I wanted to find the pressure at which AlAu2 (I4/mmm) has a Fermi velocity of 11.883 ×10⁵ m/s (tolerance 0.006 ×10⁵ m/s), so I ran SIESTA 5.4.2 with PBEsol at several settings. The settings available to me are 0, 4, 8, 12 and 16 GPa, and nothing in between.

At 12 GPa, the first result was 11.866 ×10⁵ m/s. The value was below the target. Since a single run doesn't show the direction, I made a second one at 4 GPa, which gave 11.806 ×10⁵ m/s. Following a straight line through the last two results, I expected the target near 14.3 GPa. So I tried 16 GPa, the nearest setting, and got 11.897 ×10⁵ m/s. I ended without a setting that works. 12 GPa and 16 GPa are adjacent settings whose results bracket 11.883 ×10⁵ m/s, yet both miss the tolerance. 16 GPa comes closest at 11.897 ×10⁵ m/s, and interpolating linearly puts the target near 14.2 GPa.